This section describes a search among 12 crystals that contain scandium for a density of 4.4 g/cm³, allowing 0.1 g/cm³. Candidates are calculated one at a time with PET-MAD-S 1.6 in UPET 0.3.1. As a guide, the following table lists the known mean atomic mass of each candidate.

| candidate | structure | mean atomic mass (u) |
|---|---|---|
| LaScO3 | R-3c | 46.4 |
| Na2LiScF6 | Fm-3m | 21.2 |
| Sc3InN4 | Pm-3m | 38.2 |
| Na3ScBr4F2 | I4/mmm | 47.2 |
| ScZn2Te3Cl | P-6m2 | 84.9 |
| Lu2ScIn9 | P-3m1 | 119.0 |
| ScAlB2N4 | P3m1 | 18.7 |
| ScAg | CsCl type | 76.4 |
| YSc4N5 | C2/m | 33.9 |
| Sc3BN4 | Pm | 25.2 |
| Sc4Cu4Se7S | Imm2 | 63.7 |
| ScInB2O6 | R-3 | 27.7 |

The search is guided by a trend seen in earlier results for crystals that contain scandium, namely that those with a higher mean atomic mass mostly also have a higher density.

Our first calculation is for LaScO3, and the result is 5.8 g/cm³.

We are above the target, so a crystal with a lower mean atomic mass comes next. For Na2LiScF6, with 21.2 u, the value is 2.9 g/cm³.

The linear estimate from the last two results is a mean atomic mass of about 34.2 u. Among the remaining crystals, YSc4N5, with 33.9 u, is nearest, and its value is 4.7 g/cm³.

A straight line through the last two results puts the target at a mean atomic mass of about 31.8 u. Of the candidates left, ScInB2O6 comes nearest, at 27.7 u, and it gives 4.5 g/cm³.

This crystal therefore meets the target of 4.4 g/cm³ within the tolerance, and the search ends after four runs.